The question here is which of 13 crystals that contain oxygen has a maximum zone-centre phonon frequency without LO shift of 610.46 cm⁻¹, within 20.00 cm⁻¹, with the maximum zone-centre phonon frequency without LO shift calculated for one candidate at a time at the N12 level in VASP. Previous calculations have established the mean nearest-neighbour distance for each candidate, and the table that follows gathers these results.

\begin{tabular}{lr}
\hline
candidate & mean nearest-neighbour distance (Å) \\
\hline
SrTiO3 (I4/mcm) & 2.0836 \\
CaO (rock salt) & 2.3780 \\
LuAuO2 (P6\_3/mmc) & 2.0714 \\
Sb2SeO2 (I4/mmm) & 2.4143 \\
BaSiO3 (cubic perovskite) & 2.0348 \\
VO2 (rutile) & 1.8985 \\
BaZn3O4 (Cmmm) & 2.0851 \\
BeCu3O4 (P-43m) & 1.7450 \\
MgTiO3 (R3c) & 1.8724 \\
K2O (rutile) & 2.6344 \\
As2SeO2 (I4/mmm) & 2.2669 \\
MgSiO3 (R3c) & 1.7880 \\
Mg2ZnCdO4 (R-3m) & 2.1324 \\
\hline
\end{tabular}

Among crystals that contain oxygen, earlier results indicate that a larger mean nearest-neighbour distance mostly goes together with a lower maximum zone-centre phonon frequency without LO shift, which served as a guide in selecting the next candidate.

Calculated first, BeCu3O4 has a maximum zone-centre phonon frequency without LO shift of 762.69 cm⁻¹. The value lies above the target, which points to a candidate whose mean nearest-neighbour distance is larger. For VO2, with 1.8985 Å, the result is 693.50 cm⁻¹. A straight line through the last two points indicates a mean nearest-neighbour distance of about 2.0827 Å, and SrTiO3, whose mean nearest-neighbour distance of 2.0836 Å is the nearest among the rest, returns 822.04 cm⁻¹. Contrary to the guiding rule, the result for SrTiO3 lies further from the target, so factors other than the mean nearest-neighbour distance also play a part. As the result exceeds the target, the search turns to a crystal with a larger mean nearest-neighbour distance, namely CaO (2.3780 Å), and obtains 266.53 cm⁻¹. The linear estimate points to a mean nearest-neighbour distance of about 2.1957 Å, and among the crystals still available Mg2ZnCdO4, at 2.1324 Å, lies closest. It gives 609.74 cm⁻¹. This crystal is therefore the one that was sought, and the search ended there.